The aim of this experiment is to find the share of Ta replaced by Nb at which TaB2 (P6/mmm) has an entropy at 298 K of 14.41 J/(K·mol of atoms), with a tolerance of 0.10 J/(K·mol of atoms). The runs use PET-OMAD-S in UPET. Within this protocol, a run can be made at each of 0, 33.3, 66.7 and 100 %, and at no setting outside this list.

Run 1 is made at 33.3 %. It gives 15.26 J/(K·mol of atoms). The result exceeds the target. With only one run the direction is unclear, so 66.7 % is tried as a second point and gives 14.39 J/(K·mol of atoms). The deviation from the target is now within the tolerance. The search therefore ends after two runs. Between the runs, an interpolation places the exact value of 14.41 J/(K·mol of atoms) near 65.9 %.